For Tl2CdSnTe4 (I-42m), the question was at which strain along [110] under uniaxial stress its band gap would equal 1.577 eV, within 0.007 eV. It was answered with PBE0@PBE calculations run in GPAW. The crystal structures had been relaxed with PBE before these calculations. Only -1.5, -0.75, 0, +0.75 and +1.5 % were available as settings for the runs.

The search began at +1.5 %, which gave 1.606 eV. Because the first run had already used an extreme setting and its value was too high, the search could only move in one direction. The next run used 0 %, which gave 1.544 eV.

A straight line through the last two runs reached the target at about +0.80 %. The nearest available setting was +0.75 %, which gave 1.576 eV. This met the target within the tolerance. In all, three runs were made.

All runs described above are listed below in the order in which they were carried out.

| strain (%) | band gap (eV) |
|---|---|
| 1.5 | 1.606 |
| 0 | 1.544 |
| 0.75 | 1.576 |